## Finding the biaxial strain in the (100) plane that gives BaSrRu2O6 (Amm2) a target in-plane stress

At what biaxial strain in the (100) plane does the in-plane stress of BaSrRu2O6 (Amm2) come to 4.23 GPa, within 0.40 GPa? To find out, we ran PBE calculations in Quantum ESPRESSO at several settings. Runs are only possible at the following settings: -1.5, -0.75, +0.75 and +1.5 %.

Starting from -0.75 %, the result is -2.16 GPa. Our current value is too low. Physics points the way here: more stretching needs more tensile stress. Following that, we moved to +0.75 % and obtained 2.04 GPa.

Fitting a straight line through the two most recent results gives about +1.53 %, and the nearest setting, +1.5 %, yields 4.01 GPa. This lies within the tolerance of the target, so the search ends here, after three runs.